## Finding the share of Ga replaced by In that gives AlGa3O6 (Cm) the wanted lattice parameter c

Using MACE-MPA-0 in MACE, we look for the share of Ga replaced by In at which the lattice parameter c of AlGa3O6 (Cm) equals 6.05 Å to within 0.02 Å. Keep in mind that calculations are available only at 0, 33.3, 66.7 and 100 %, so the answer has to be one of these settings.

The calculation at 100 % comes out at 6.17 Å. Result of the first run, at an extreme setting: too high. Settings on one side are therefore excluded, and 33.3 % is run next. It gives 5.96 Å.

From the last two runs, a linear estimate gives roughly 62 %. The closest available choice is 66.7 %, where we find 6.04 Å. That is close enough to the target of 6.05 Å, and the search ends after three runs.